We look for the pressure that brings the mean nearest-neighbour distance of CuAgCl2 (R3m) to 2.334 Å, within 0.006 Å, using AM05 calculations in VASP 6.6.1. Only the settings 0, 1.5, 3 and 6 GPa are available for calculation.

We start at 0 GPa and obtain 2.346 Å.

The current value is too high. It is known that pressure usually brings the atoms closer together, so the search shifts to 1.5 GPa and finds 2.317 Å. The target of 2.334 Å falls in the gap between neighbouring settings 0 GPa and 1.5 GPa, and both results miss it by more than the tolerance. The search therefore settles on the nearer one, 0 GPa, with 2.346 Å, and notes that a straight line between the two results meets the target at about 0.6 GPa.